## Minimum direct gap among crystals that contain oxygen

Among 10 crystals that contain oxygen, which one has a minimum direct gap of 5.349 eV, within 0.100 eV? Calculations with G0W0@PBEsol in VASP check one candidate at a time. All structures had been relaxed with PBEsol first. That is a different method from the one used here.

For every candidate, the mean atomic mass is already available:

```
candidate         structure  mean atomic mass (u)
KScHf2O6               Amm2                 53.70
CaZrO3     cubic perovskite                 35.86
AlGaO3                   R3                 28.94
SiO2                  Fd-3m                 20.03
YScSi2O7                 C2                 27.46
ZrHf3O8                Amm2                 62.89
Zr3TiO8               P-43m                 37.46
KNbO3                  P4mm                 36.00
Zr3SiO8               P-43m                 35.81
BaO               rock salt                 76.66
```

Earlier results for crystals that contain oxygen help here. In these, the minimum direct gap is mostly smaller when the mean atomic mass is higher. First candidate: CaZrO3. Result: 5.454 eV. Too high. Next is Zr3TiO8, whose mean atomic mass is higher (37.46 u). The result is 5.343 eV. This is the crystal we were looking for.